Calculations with HSE06@PBE, performed in GPAW 26.7.0, are used to determine the biaxial strain in the (0001) plane at which Si3N4 (P31c) attains a band gap of 6.127 eV, to within 0.020 eV. The crystal structures had been relaxed beforehand with PBEsol. The set of settings at which calculations were possible is limited to -1, -0.5, 0, +0.5 and +1 %.

The search begins at −1 %, where the value obtained is 6.327 eV. A value that is too high at an extreme setting leaves only one direction open. Accordingly, 0 % was examined next, and it gave 6.132 eV. This value meets the target of 6.127 eV within the tolerance, so no further runs are required.